The question is which pressure gives NbC (rock salt) a mean nearest-neighbour distance of 2.221 Å, allowing a deviation of 0.001 Å. I answer it with SIESTA 5.4.2, at the PBEsol level. The available settings are limited to 0, 1.5, 3 and 6 GPa. No other settings can be run.

Beginning with 0 GPa, I get 2.228 Å. With the value too high at this point, I use the fact that pressure usually brings the atoms closer together. Accordingly I run 3 GPa next, which gives 2.221 Å. This meets the target of 2.221 Å within the tolerance, so no further run is needed.